The aim is to find the biaxial strain in the (0001) plane at which MgZn5O6 (R3) has an in-plane stress of -2.035 GPa (tolerance 0.400 GPa). Calculations were run with PBEsol in VASP. The available settings are limited to -2, -1, +1 and +2 %.

Starting at +1 %, the value obtained is 2.038 GPa.

The current value is too high, and more stretching needs more tensile stress. The search therefore continued with -2 %, which produced -4.333 GPa.

Drawing a straight line through the last two results puts the target near -0.9 %. At -1 %, the nearest setting available, the value is -2.134 GPa.

This is within the tolerance of the target, so the search ends here.